Which of 11 point defects in crystals that contain tellurium has a change in volume per atom of 4.496 % within 0.200 %? Candidates are calculated one at a time with HSE06 in VASP. Known distances to the site's neighbours of the candidates, from earlier calculations, are as follows.

| candidate | crystal structure | defect | mean distance to neighbours (Å) |
|---|---|---|---|
| CdCuAgSiTe4 | I-4 | Au-doped, cell of 40 atoms | 2.7525 |
| BaTe | CsCl type | Br-doped, cell of 32 atoms | 3.7094 |
| AgInTe2 | P-4m2 | Ga-doped, cell of 32 atoms | 2.6643 |
| CuAgHgSnTe4 | I-4 | Mg-doped, cell of 40 atoms | 2.7805 |
| Cd4Te3S | Pmm2 | Cl-doped, cell of 32 atoms | 2.8869 |
| BeTe | zinc blende | 6.25% S | 2.1781 |
| Cu2HgSnTe4 | I-42m | 10% Pb | 3.0855 |
| Mg2AlAgTe4 | I-42m | Sb-doped, cell of 40 atoms | 2.7778 |
| MgTe | wurtzite | 12.5% Be | 2.5185 |
| Ga2CuAgTe2Se2 | C2 | 25% Zn | 2.5597 |
| InCuTe2 | I-42d | 12.5% Bi | 2.7695 |

The choice of candidate follows a trend seen in earlier results for point defects in crystals that contain tellurium. There, a larger distance to the site's neighbours mostly comes with a larger change in volume per atom. Candidate 1: InCuTe2 with 12.5% Bi. Result: 0.649 %. The last value is too low. Moving to a larger distance to the site's neighbours, the next candidate is Cu2HgSnTe4 with 10% Pb, with 3.0855 Å. It gives 4.486 %. This crystal is the one sought. The search is complete.